### Target formation energy: candidates from crystals of space group I4_1/amd

This search goes through 9 crystals of space group I4_1/amd one at a time, calculating the formation energy with PBEsol in CP2K 2026.2, until one reaches -2.3385 eV/atom within 0.1000 eV/atom.

The table below gives the volume per atom of every candidate, taken from earlier calculations.

```
candidate  volume per atom (Å³)
TiSiS4                    18.87
MgWO4                     12.77
SrAg2S2                   23.31
CaTi2S4                   19.05
HfTiO4                    11.96
NbBS4                     17.12
CeO2                      17.86
HfGeO4                    11.58
HfO2                      13.59
```

As a guide: in earlier results for crystals of space group I4_1/amd, a larger volume per atom usually came with a higher formation energy.

We begin with CaTi2S4. Its formation energy is calculated as -1.5948 eV/atom. Too high. Moving to a smaller volume per atom, we try NbBS4 (17.12 Å³), which gives -0.6832 eV/atom. The rule of thumb fails for NbBS4, whose result is further off than before. So more than volume per atom is at work here. Carrying on. As the result is above the target, the next candidate should have a smaller volume per atom. HfGeO4, at 11.58 Å³, comes out at -2.6470 eV/atom. Linear estimate from the last two results: a volume per atom of about 12.45 Å³. The closest remaining candidate is MgWO4, at 12.77 Å³, which gives -2.3445 eV/atom. This crystal is the one sought, and the search ends.